Calculations with PBEsol in the unnamed plane-wave code, made for one candidate at a time, are used to identify which of 12 crystals of space group Cmmm that contain selenium has a density of 5.70 g/cm³, within 0.10 g/cm³.

The table below gives the mean atomic mass of each candidate, which is available in advance.

<table>
<tr><th>candidate</th><th>mean atomic mass (u)</th></tr>
<tr><td>TaInSe4</td><td>102</td></tr>
<tr><td>NbSbSe4</td><td>88</td></tr>
<tr><td>TaBiSe4</td><td>118</td></tr>
<tr><td>TaNb3Se8</td><td>91</td></tr>
<tr><td>Bi4TeSeO4</td><td>111</td></tr>
<tr><td>TeSe3</td><td>91</td></tr>
<tr><td>TaVSe5</td><td>90</td></tr>
<tr><td>Fe4TeSeO12</td><td>35</td></tr>
<tr><td>VBiSe4</td><td>96</td></tr>
<tr><td>NbBiSe4</td><td>103</td></tr>
<tr><td>Pb6Te4SeS</td><td>155</td></tr>
<tr><td>TiNbSe4</td><td>76</td></tr>
</table>

Among crystals of space group Cmmm that contain selenium, a higher mean atomic mass has mostly gone with a higher density in earlier results. The choice of candidate follows this. Calculation begins with TaInSe4, which gives 6.66 g/cm³. A lower mean atomic mass is needed after this high result, and NbSbSe4, at 88 u, is calculated next, giving 5.60 g/cm³. The result matches the target of 5.70 g/cm³ within the tolerance, so this is the crystal that was looked for.